# Finding the biaxial strain in the (001) plane that gives VRuO4 (Cmmm) the wanted density

The aim is to locate the biaxial strain in the (001) plane for which VRuO4 (Cmmm) has a density of 5.835 g/cm³, accurate to 0.020 g/cm³, and UPET calculations at the PET-OMAD-S level serve this purpose. Only the settings -1.5, 0, +1.5 and +3 % are accessible to the calculations, which restricts the comparison to these points.

Starting at 0 %, one obtains 6.042 g/cm³. The result so far was too high, and since stretching a crystal usually lowers its density, the next run used +1.5 %, which gave 5.936 g/cm³. Drawing a straight line through the last two points suggests roughly +2.9 %, so the run is made at the nearest setting, +3 %, which yields 5.830 g/cm³. This lies within the tolerance, and the search ended there.